The effective electron mass of crystals of space group Amm2 compared with a target value

Sought: a crystal among 14 crystals of space group Amm2 whose effective electron mass is 1.2 mₑ, within 0.1 mₑ. The effective electron mass is obtained with GLLB-SC in GPAW, for one candidate at a time. Prior to these calculations, all structures were relaxed with r2SCAN.

Listed below, for each candidate, is the minimum direct gap as obtained in earlier calculations.

```
candidate    minimum direct gap (eV)
Sr2HfTiO6                       5.20
Li5PS4Cl2                       4.82
KScHf2O6                        6.82
HfPN3                           2.42
PbTiO3                          3.76
GaIn3P4                         1.30
ZrPN3                           2.13
ZnCd3Te2Se2                     1.07
SnPbO3                          4.13
RbScHf2O6                       6.85
KHf2AsO6                        6.23
HfPbO3                          4.99
KYSn2O6                         4.25
PbZrO3                          5.03
```

For crystals of space group Amm2, earlier results indicate that the minimum direct gap and the effective electron mass mostly rise together. Candidates were therefore chosen on this basis. SnPbO3 is calculated first. An effective electron mass of 0.3 mₑ is obtained. Since the value is too low, a candidate with a larger minimum direct gap is chosen. KHf2AsO6 (6.23 eV) gives 2.0 mₑ. A straight line through the last two results puts the target at a minimum direct gap of about 5.24 eV. Of the remaining candidates, Sr2HfTiO6 comes closest with 5.20 eV, and it gives 2.5 mₑ. Against expectation, Sr2HfTiO6 gives a value further from the target. The minimum direct gap thus does not account for everything, and further candidates are calculated. Since the value is too high, a candidate with a smaller minimum direct gap is chosen. KYSn2O6 (4.25 eV) gives 0.3 mₑ. A straight line through the last two results puts the target at a minimum direct gap of about 4.64 eV. Of the remaining candidates, Li5PS4Cl2 comes closest (4.82 eV), and it gives 1.2 mₑ. The target 1.2 mₑ is thereby met, so this crystal was taken as the one looked for.